The question is which of 14 crystals that contain zirconium has an electronic permittivity of 6.549, to within 0.200. The electronic permittivity is calculated for one candidate at a time with PBEsol in VASP.

Values of minimum direct gap already calculated for the candidates:

<table>
<tr><th>candidate</th><th>structure</th><th>minimum direct gap (eV)</th></tr>
<tr><td>PbZrO3</td><td>cubic perovskite</td><td>2.4</td></tr>
<tr><td>Ba3ZrTi2O9</td><td>P-3m1</td><td>2.3</td></tr>
<tr><td>ZrRhAs</td><td>half-Heusler</td><td>1.4</td></tr>
<tr><td>Ca2ZrTiO6</td><td>I4/m</td><td>2.9</td></tr>
<tr><td>CaZr2SnO6</td><td>P4/mmm</td><td>2.7</td></tr>
<tr><td>ZrTiO4</td><td>P-4m2</td><td>2.4</td></tr>
<tr><td>ZrHfPb2O6</td><td>P4/mmm</td><td>2.4</td></tr>
<tr><td>Ba2ZrO4</td><td>I4/mmm</td><td>3.2</td></tr>
<tr><td>Sr2ZrHfO6</td><td>Fm-3m</td><td>3.5</td></tr>
<tr><td>ZrSi5N8</td><td>R-3m</td><td>1.5</td></tr>
<tr><td>KLaZr2O6</td><td>P4/mmm</td><td>3.2</td></tr>
<tr><td>ZrHfTeO3</td><td>Pmm2</td><td>1.4</td></tr>
<tr><td>Zr2SiGeO8</td><td>I-4m2</td><td>4.9</td></tr>
<tr><td>Sr2ZrSnO6</td><td>I4/m</td><td>4.1</td></tr>
</table>

The choice is steered by earlier results for crystals that contain zirconium, in which minimum direct gap and electronic permittivity mostly move in opposite directions, a larger minimum direct gap going with a lower electronic permittivity.

1. A first run on Ba3ZrTi2O9 returns an electronic permittivity of 6.007.
2. The value falls short, so we pick ZrSi5N8, with a smaller minimum direct gap of 1.5 eV. Result: 6.540.

This is the crystal we were looking for, so the search stops here.